The aim here is to find the strain along the line at right angles to a shortest lattice vector under uniaxial stress at which WMoS4 (single layer) has a band gap of 1.776 eV, give or take 0.008 eV, using calculations with PBEsol in VASP 6.6.1. Any answer has to come from a short list, since runs are available at 0, +1, +2 and +3 % and nowhere in between.

We begin at 0 %, which yields 1.817 eV.

The search began at an extreme setting, and the result came out too high. That leaves settings on one side only. Trying +1 % next gives 1.781 eV.

That is within the tolerance, so the search stops here.